We seek the pressure at which ZrTiS4 (P-4m2) has a volume per atom of 16.69 Å³, to within 0.10 Å³. The volume per atom is calculated with LDA using GPAW 26.7.0. Consider only 0, 4, 8, 12 and 16 GPa, since runs at any other setting are not possible here.

The first run, at 0 GPa, gives 18.32 Å³.

The current result is too high. It is known that pressure lowers the volume per atom. The search therefore moves to 8 GPa, which gives 17.17 Å³.

A straight line through the last two runs reaches the target at about 11.3 GPa. The nearest available setting is 12 GPa, which gives 16.72 Å³.

The tolerance is satisfied, and the search is complete.

The complete sequence of runs is summarized below.

| pressure (GPa) | volume per atom (Å³) |
|---|---|
| 0 | 18.32 |
| 8 | 17.17 |
| 12 | 16.72 |